At which pressure does CoPtW2 (Pmm2) have a lattice parameter b of 4.339 Å? A deviation of up to 0.002 Å is accepted. The search uses PBEsol calculations run in GPAW. Runs are possible only at the following settings: 0, 2, 4 and 8 GPa.

At 0 GPa, the first run gives 4.354 Å.

The last result was too high. It follows from physics that pressure usually shortens the lattice parameters. The search accordingly proceeds to 2 GPa. The run gives 4.346 Å.

Drawing a straight line through the last two runs puts the target at about 3.7 GPa. The run is made at 4 GPa, as close as possible. It gives 4.338 Å.

The tolerance is met. The search concludes with three runs in total.